**Locating the biaxial strain in the (010) plane that yields a desired mean nearest-neighbour distance for CrAgO2 (C2/m)**

Using VASP with PBEsol, we search for the biaxial strain in the (010) plane that brings the mean nearest-neighbour distance of CrAgO2 (C2/m) to 2.010 Å within 0.002 Å. Runs can be carried out only at -1.5, -0.75, 0, +0.75 and +1.5 %, with no intermediate settings.

The first run, at 0 %, gives 2.003 Å.

The value obtained so far is too low. It is known that stretching a crystal usually moves its atoms apart, so the search moves to +1.5 % and obtains 2.015 Å.

Linear estimation from the two latest runs gives about +0.87 %. The nearest available setting is +0.75 %, which returns 2.010 Å.

The result is close enough to the target of 2.010 Å, so no further runs are needed.